**Adjustment of the strain along [100] under uniaxial stress for a chosen uniaxial stress of In5As2P3 (I-4m2)**

Calculations with MACE 0.3.16 at the MACE-MPA-0 level were used to find the strain along [100] under uniaxial stress for which the uniaxial stress of In5As2P3 (I-4m2) lies within 0.070 GPa of -0.407 GPa. Only a fixed set of settings could be run, namely -1, -0.5, +0.5 and +1 %.

My first calculation was made at +0.5 % and gave 0.353 GPa. It is known that more stretching needs more tensile stress. Because the current value was too high, this pointed to -0.5 % as the next setting, and the run there gave -0.359 GPa. This falls within the tolerance, and the search was complete.